### Search over strain along [110] under uniaxial stress for the transverse strain of TiCoSb (half-Heusler)

At which strain along [110] under uniaxial stress does TiCoSb (half-Heusler) reach a transverse strain of 0.55 %, within 0.08 %? Runs with PBEsol in the unnamed code answer this. We can compute at -2.4, -1.2, +1.2 and +2.4 %, and at no setting in between.

First run at +1.2 % gives -0.33 %. Current result: too low. Because a crystal that is stretched in one direction usually shrinks across it, -2.4 % is the setting to try next. The run gives 0.73 %. Between -2.4 % and +1.2 % the target is crossed, so -1.2 % is tried: 0.35 %. Between -2.4 % and -1.2 % there is no further setting, and neither hits 0.55 % within tolerance. Best result: -2.4 %, at 0.73 %. Interpolating linearly between the two gives about -1.8 % for the target.